At which strain along [001] under uniaxial stress does AlGaBi2 (P-4m2) have a transverse strain of 0.294 %, within 0.070 %? Calculations with PBE in the unnamed plane-wave code provide the answer. Runs exist for -2, -1, +1 and +2 % and for no other settings, so the question has to be answered on this grid.

We start at +2 % and obtain -0.659 %. As a crystal that is stretched in one direction usually shrinks across it, and the present value is too low, the search moves towards -1 %. With this setting we obtain 0.325 %. This agrees with the target within the tolerance, which concludes the search.